# Searching among silver-doped crystals for a target substitution energy

Which of these 11 silver-doped crystals has a substitution energy of 2.95 eV, within 0.10 eV? We calculate the substitution energy with PET-OMat-S in UPET, one candidate at a time.

The table below lists the distance to the site's neighbours of each candidate, taken from earlier calculations.

```
candidate  crystal structure                                                               defect  mean distance to neighbours (Å)
ScNi2            cubic Laves                                           Ag-doped, cell of 24 atoms                           2.5378
TiAu                  P4/nmm                                           Ag-doped, cell of 32 atoms                           3.0093
BaPtSi3                 I4mm                                           Ag-doped, cell of 25 atoms                           2.6345
Al3CuPt                 P3m1   Ag-doped, +2% biaxial strain in the (0001) plane, cell of 45 atoms                           2.7409
MgPd2Pt5              I4/mmm                                           Ag-doped, cell of 32 atoms                           2.8271
ZnCdTeSe                 R3m                                           Ag-doped, cell of 28 atoms                           2.7400
Ga2CdGeN4                I-4  Ag-doped, +1.5% biaxial strain in the (001) plane, cell of 32 atoms                           2.2483
SnO2                    Pbcn                                           Ag-doped, cell of 24 atoms                           2.1280
MgIn2                 I4/mmm                                           Ag-doped, cell of 27 atoms                           3.2007
LiMg7                  P-6m2                                           Ag-doped, cell of 32 atoms                           3.1173
La2CuO4                 Cmce                                           Ag-doped, cell of 28 atoms                           2.1432
```

For silver-doped crystals, earlier results give a useful rule: the distance to the site's neighbours and the substitution energy mostly move in opposite directions, so a larger distance to the site's neighbours points to a lower substitution energy. We let this guide the search.

We begin with Ag-doped TiAu, which gives 0.75 eV. We fell short, so next comes Ag-doped ScNi2, whose distance to the site's neighbours of 2.5378 Å is smaller. Its result is 1.07 eV. Since we are below the target, we move to a smaller distance to the site's neighbours. The candidate is Ag-doped La2CuO4 (2.1432 Å), and it gives 1.58 eV. To bring the result up, we pick a crystal with a smaller distance to the site's neighbours, namely Ag-doped SnO2 at 2.1280 Å. The calculation gives 6.61 eV. After four runs, the search ends without a match. The results so far, together with the rule that guided the search, place the wanted crystal at a distance to the site's neighbours between 2.1280 Å and 2.1432 Å, but none of the untried candidates falls in that range. The closest result was that of Ag-doped La2CuO4, at 1.58 eV.